### Which biaxial strain in the (0001) plane gives SiGe2Sn (R3m) the wanted strain normal to the plane

Search for SiGe2Sn (R3m): at what biaxial strain in the (0001) plane is the strain normal to the plane equal to 1.6 %, within 0.1 %? Each run is a PBEsol calculation in Quantum ESPRESSO. Runs are available only at -3, -1.5, +1.5 and +3 %.

Starting at +3 % gives −1.3 %. The value is too low, and a crystal that is stretched in a plane usually gets thinner across it. So −1.5 % comes next. It gives 0.7 %.

The last two runs, joined by a straight line, point to about −3.5 %. The closest available setting is −3 %, which gives 1.6 %. This is within the tolerance. The search ends.

For reference, the table repeats all runs in the order they were carried out.

| strain (%) | normal strain (%) |
|---|---|
| 3 | −1.3 |
| −1.5 | 0.7 |
| −3 | 1.6 |